## Search over strain along [110] under uniaxial stress for a wanted volume per atom in FeCu2SnS4 (I-42m)

Search over strain along [110] under uniaxial stress for FeCu2SnS4 (I-42m), target volume per atom 20.494 Å³ within 0.010 Å³, using PBE in GPAW. Settings other than 0, +1.5, +3 and +4.5 % cannot be run.

First run at 0 %: 20.201 Å³. Value too low. Because stretching a crystal usually gives it more volume, the search moves to +1.5 %. Result: 20.306 Å³.

A straight line through the last two runs reaches the target near +4.2 %. The nearest available setting is +4.5 %, which gives 20.500 Å³. The target of 20.494 Å³ is met within tolerance, so the search stops here.